# A scan over the biaxial strain in the (0001) plane to reach a wanted elastic constant C33 for InBSbP (R3m)

Our aim is an elastic constant C33 of 195.24 GPa for InBSbP (R3m), within 2.00 GPa. The setting to vary is the biaxial strain in the (0001) plane, and each run is a PBEsol calculation in Quantum ESPRESSO. Runs can be done at -1.5, 0, +1.5 and +3 %, but not at any setting in between or beyond.

The search begins at 0 %, with a result of 184.67 GPa. We are below the target, and with only one run we cannot say which way to go. Trying -1.5 % gives 196.11 GPa. This lies within the tolerance, and we stop here after two runs.